This section records a search among 10 crystals that contain titanium for one with a Young's modulus of 251 GPa, with a tolerance of 10 GPa. Candidates are calculated one after another with MACE-MPA-0 using MACE 0.3.16.

The table below gives the volume per atom of each candidate, taken from earlier calculations.

| candidate | structure | volume per atom (Å³) |
|---|---|---|
| TiGe3As4O2 | P1 | 23.5 |
| NaTiTa2O6 | Fm-3m | 12.7 |
| ZrHfTi2N4 | Pmmm | 10.9 |
| Y3TiO6 | Cm | 14.3 |
| TiWSi2Ge2 | C2 | 14.6 |
| KHf2TiO6 | C2/m | 15.3 |
| Zr2TiSi3O12 | P2 | 16.3 |
| HfTiTaSi6 | P2 | 14.9 |
| TiAl2Ni2W | Imm2 | 13.3 |
| TiSiGe2O8 | Cmmm | 9.5 |

Among crystals that contain titanium, a larger volume per atom has mostly gone with a lower Young's modulus in earlier results, and the choice of candidates is guided by this.

Beginning with ZrHfTi2N4, the result is 337 GPa.

This is too high, so the next candidate has a larger volume per atom: TiAl2Ni2W, with 13.3 Å³. It gives 256 GPa.

Being within the tolerance, this crystal satisfies the search, and no further candidates are examined.